# Selection of a crystal from crystals of space group P4/mmm by its Young's modulus

Among 14 crystals of space group P4/mmm, a crystal with a Young's modulus of 154.2 GPa, within 8.0 GPa, is sought. Calculations with PET-OMat-S in UPET are carried out for one candidate after another.

Values of the mean nearest-neighbour distance from earlier calculations are given below for all candidates.

```
candidate  mean nearest-neighbour distance (Å)
Mn6AlAgC2                               2.0893
TaCrN2                                  2.1288
Al4Ni3Ag                                2.5317
BaGa4Ag3                                2.8202
ZnFeCo2                                 2.4509
Ba2TaRuO6                               2.1708
BaFe2SnO6                               2.1109
HgPbTe2                                 3.1884
MnFeNi5Pd                               2.5004
InNiAu2                                 2.8787
RbYCr2O6                                2.0745
Mn4In5Ni                                2.8261
MgPbSeS                                 2.8860
Sr2TiNbO6                               2.1509
```

In the earlier results for crystals of space group P4/mmm, the Young's modulus was mostly lower for crystals whose mean nearest-neighbour distance is larger. This trend guided the order in which candidates were examined. For the first candidate, Mn6AlAgC2, a value of 188.6 GPa is found. Since the value is too high, a candidate with a larger mean nearest-neighbour distance is chosen. Sr2TiNbO6 (2.1509 Å) gives 231.4 GPa. With Sr2TiNbO6, the search moves away from the target, contrary to the rule of thumb. The mean nearest-neighbour distance is therefore not decisive on its own. The search is continued. With the result too high, Al4Ni3Ag is taken next, as its mean nearest-neighbour distance of 2.5317 Å is larger. It gives 147.2 GPa. The target of 154.2 GPa is matched within the tolerance by this crystal, and the search was closed after three runs.